Here we search for one setting. What biaxial strain in the (0001) plane brings the density of ZnGaAsS (R3m) to 4.667 g/cm³? We accept any result within 0.010 g/cm³. The runs use Quantum ESPRESSO 7.5 with PBEsol. The available settings are -1.6, -0.8, 0, +0.8 and +1.6 %. No values in between can be computed here.

First try: 0 %. This gives 4.780 g/cm³. Physics tells us that stretching a crystal usually lowers its density. The value is too high, so we step to +0.8 %. The result is 4.725 g/cm³. Draw a straight line through the last two runs. It reaches the target at about +1.64 %. The nearest available setting is +1.6 %. It gives 4.670 g/cm³. That is within the tolerance, so the search ends.